We want to find, among 10 crystals that contain yttrium, a crystal whose effective electron mass is 0.652 mₑ, allowing 0.020 mₑ. The effective electron mass is calculated for one candidate after another with PBEsol in VASP. From earlier calculations we already know the band gap of every candidate. They are collected here.

```
candidate  structure  band gap (eV)
YIn2N3          C2/c            1.0
YScAlGaN4         Pm            1.8
YF3        ReO3 type            7.3
YAlGa2N4        P3m1            1.9
LuYAl2O6      P4/mmm            2.9
YScGa2N4         I-4            2.5
YAlN2             Pm            0.9
YGaCu2O4        Imm2            1.2
YAlO3       P6_3/mmc            3.6
YIn2N3         P-3m1            0.9
```

Earlier results for crystals that contain yttrium show that those with a larger band gap mostly have a larger effective electron mass, and this guides the choice.

1. Our first choice is YScGa2N4. The result is 0.542 mₑ.
2. The result falls short of the target. Next comes YAlO3, with a larger band gap of 3.6 eV, and it gives 0.395 mₑ.
3. With YAlO3, the value went the wrong way despite the rule of thumb. Evidently the band gap is not the only factor, and the search goes on. Since the value is too low, we pick a candidate with a larger band gap. That is YF3, at 7.3 eV, which yields 0.655 mₑ.

With this crystal the target of 0.652 mₑ is met, and the search ends after three runs.